Our target is a mean nearest-neighbour distance of 2.4415 Å for GaIn2As2P (Cm), within 0.0020 Å, and the setting to vary is the biaxial strain in the (001) plane. Each run is an LDA calculation in CP2K 2026.2. The calculations can only be run at a fixed set of settings, however: -2, -1, 0, +1 and +2 %.

At +1 %, the starting point, the result is 2.4510 Å. At this point the value is too high. It is well established that stretching a crystal usually moves its atoms apart, so -1 % is the sensible next step. It gives 2.4317 Å. On a straight line through the last two points, the target falls at about 0.0 %. The closest setting we can use is 0 %, and it yields 2.4412 Å. The result is within the tolerance, so the search finishes after three runs.